The transverse speed of sound of crystals of space group C2/m and the selection of a candidate

Calculations with PET-OMat-S in UPET 0.3.1 were made one candidate at a time to find which of 12 crystals of space group C2/m had a transverse speed of sound of 1.5 km/s, with a tolerance of 0.1 km/s.

The table below lists the mean nearest-neighbour distance of the candidates, taken from earlier calculations.

```
candidate   mean nearest-neighbour distance (Å)
Sc2AlInN4                                2.1731
ZrTi2MoC4                                2.1789
CoNi2                                    2.4579
YSc4N5                                   2.2403
Ta6CN2                                   2.1850
Ru3OsSb8                                 2.6538
WMo3N4                                   2.1770
Co5Pd3                                   2.5455
In2Ni3Sn2                                2.6180
Sc2Al2InN5                               2.1346
Hf2W3Si10                                2.6189
Ca2I3Br                                  3.0430
```

In choosing among the candidates, use was made of earlier results for crystals of space group C2/m: those with a larger mean nearest-neighbour distance had mostly shown a lower transverse speed of sound.

For Sc2AlInN4, the first candidate, the transverse speed of sound was 4.6 km/s.

This was too high, so a crystal with a larger mean nearest-neighbour distance was taken next: Ca2I3Br, whose mean nearest-neighbour distance was 3.0430 Å. It gave 1.5 km/s.

This result met the target of 1.5 km/s within the tolerance, so the crystal sought had been identified after two runs.